Which of 11 crystals that contain sulfur has a Sommerfeld coefficient of 1.60 mJ/(K²·mol of atoms), within 0.07 mJ/(K²·mol of atoms)? Sommerfeld coefficient is calculated for one candidate at a time with PBEsol+DMFT in w2dynamics. Crystal structures were relaxed with r2SCAN before these calculations. DMFT describes the paramagnet at 600 K. Table: quasiparticle mass enhancement per candidate, from earlier calculations.

```
candidate  structure  mass enhancement
Ti2S        P6_3/mmc              1.20
VS              Pnma              1.54
BaPdS2O         Cmcm              1.10
V5S4            I4/m              1.32
NbS        rock salt              1.20
Nb2SeS          Pmm2              1.12
Sr2CuS3         Immm              1.00
Ti3NiS6          R-3              1.46
NiWS4           P2/c              1.14
Ba6Ni5S15        R32              1.20
SrNiS3      P6_3/mmc              1.05
```

Among crystals that contain sulfur, a larger quasiparticle mass enhancement has mostly gone with a larger Sommerfeld coefficient in earlier results, and the search uses this. Candidate 1: Sr2CuS3, result 0.29 mJ/(K²·mol of atoms). This is too low, so a crystal with a larger quasiparticle mass enhancement is next: NbS, with 1.20. It gives 2.58 mJ/(K²·mol of atoms). Above target. A candidate with a smaller quasiparticle mass enhancement is taken: SrNiS3, quasiparticle mass enhancement = 1.05, giving 0.79 mJ/(K²·mol of atoms). Fitting a straight line to the last two points gives a quasiparticle mass enhancement of about 1.12. Nb2SeS, at 1.12, is the nearest match left. It yields 1.64 mJ/(K²·mol of atoms). The result matches 1.60 mJ/(K²·mol of atoms), so this crystal is the one sought. The search ends after four runs.